The question here is which uniaxial strain along z gives Ag2O (Pn-3m) a shortest interatomic distance of 2.088 Å, within 0.001 Å, and we settled it with PBE calculations in the unnamed code. The available runs are restricted to 0, +0.6, +1.2, +1.8, +2.4 and +3 %, and intermediate settings were not computed.

At 0 %, the starting point, the result is 2.084 Å. It is known that stretching a crystal usually moves its atoms apart. As the value so far is too low, the search turned to +1.2 %, where the result was 2.092 Å.

By a linear estimate from the last two results the target lies near +0.60 %, so the next run was at +0.6 %, the closest available, giving 2.088 Å. This lies within the tolerance around the target of 2.088 Å, so the search ends after three runs.